We want to find the pressure at which Sn2AsBr (Amm2) has a lattice parameter a of 4.3079 Å, give or take 0.0040 Å. The runs use rVV10 in Quantum ESPRESSO. The choice is limited to 0, 0.5, 1, 1.5 and 2 GPa. Runs at other settings are not possible.

At 0 GPa, the first calculation gives 4.3267 Å. The result so far is too high, and pressure usually shortens the lattice parameters. On that basis the search continues with 0.5 GPa, which returns 4.3072 Å.

With this result inside the tolerance, the search is complete. It took two runs in total. If we interpolate between the runs, the setting for exactly 4.3079 Å comes out at about 0.482 GPa.